Selection among crystals that contain mercury by formation energy

Problem: which of 13 crystals that contain mercury has a formation energy of -0.6148 eV/atom within 0.0300 eV/atom? The formation energy is calculated one candidate at a time with PBEsol in GPAW. The mean atomic mass of each candidate is already known and is listed below.

| candidate | structure | mean atomic mass (u) |
|---|---|---|
| ZnHg3S4 | Amm2 | 99.4 |
| HgPbBi2 | P4/mmm | 206.4 |
| Zr3Nb3Hg2 | R32 | 119.2 |
| MgHg2S3 | Pmn2_1 | 86.9 |
| Mg2ZnHgS4 | P4mm | 55.4 |
| Zn2Hg2Te2SeS | P3m1 | 112.3 |
| Cd3Hg2Te4S | Cm | 128.1 |
| CsHgF3 | cubic perovskite | 78.1 |
| Y4Cd3Hg | Im-3m | 111.7 |
| Cd4Hg2SeS5 | P3m1 | 90.8 |
| AgHgBrCl | P3m1 | 106.0 |
| ZnCd4HgTe4Se2 | P3m1 | 115.3 |
| Hg4TeSe3 | Pmm2 | 145.9 |

Earlier results for crystals that contain mercury show that those with a higher mean atomic mass mostly have a higher formation energy. This guides the choice of the next candidate. The first run, on Hg4TeSe3, yields -0.2105 eV/atom. The result exceeds the target. The next candidate has a lower mean atomic mass: Zr3Nb3Hg2 (119.2 u), giving -0.0842 eV/atom. The result for Zr3Nb3Hg2 does not follow the rule of thumb and moves away from the target. The mean atomic mass alone does not govern the outcome. The search continues. Since the value lies above the target, CsHgF3 is chosen for its lower mean atomic mass of 78.1 u. It yields -2.0170 eV/atom. A linear estimate gives about 107.9 u for the mean atomic mass required. Among the candidates not yet calculated, AgHgBrCl is closest at 106.0 u. Its result is -0.2407 eV/atom. From a straight line through the two latest results, the mean atomic mass sought is about 100.1 u, so ZnHg3S4, whose mean atomic mass of 99.4 u is nearest among those remaining, is calculated next. It gives -0.3510 eV/atom. The value is above the target, which calls for a lower mean atomic mass. MgHg2S3, at 86.9 u, gives -0.6184 eV/atom. With this result the crystal matches the target of -0.6148 eV/atom within the tolerance, and the search stops.